### Biaxial strain in the (001) plane required for a given volume per atom of TiSi2O6 (C222)

For TiSi2O6 (C222), the biaxial strain in the (001) plane is adjusted until the calculated volume per atom lies within 0.02 Å³ of 16.32 Å³. All runs use PBE in VASP 6.6.1. The set of permitted settings is restricted to 0, +1, +2 and +3 %.

The search begins at +1 %, where the value obtained is 16.11 Å³. The current result is too low, and stretching a crystal usually gives it more volume. The search therefore moves to +2 %. Result: 16.22 Å³. From the last two runs a linear estimate gives about +2.9 %, so the next run is at +3 %, the nearest setting to it. It returns 16.32 Å³. The tolerance is met, and no further runs are needed. The search took three runs.